Which of the crystals of space group P-4m2 has the wanted Debye temperature

Target: Debye temperature equal to 145.99 K within 9.00 K, among 11 crystals of space group P-4m2. Method PBEsol, code VASP, one candidate per run.

The table lists the candidates and their mean atomic mass, which is known in advance.

| candidate | mean atomic mass (u) |
|---|---|
| Li2Zn2SbP | 49.56 |
| Si5Sn3 | 62.07 |
| Al4Bi2SbAs | 90.32 |
| Ga3InN4 | 47.50 |
| In2BiAs | 128.39 |
| GaInAs2 | 83.60 |
| Mg3HgS4 | 50.22 |
| MgHgTe2 | 120.02 |
| ZnCdO2 | 52.45 |
| LiAl3As2Se2 | 49.46 |
| Hg4Se3S | 133.92 |

The choice is guided by earlier results for crystals of space group P-4m2, where a higher mean atomic mass mostly came with a lower Debye temperature.

Starting with LiAl3As2Se2, the Debye temperature comes out as 307.42 K. That is above target. Next is GaInAs2, with a higher mean atomic mass of 83.60 u. Result: 272.19 K. Since the value is too high, a higher mean atomic mass is needed. MgHgTe2, with 120.02 u, gives 151.23 K. This crystal meets the target within the tolerance. Total: three runs.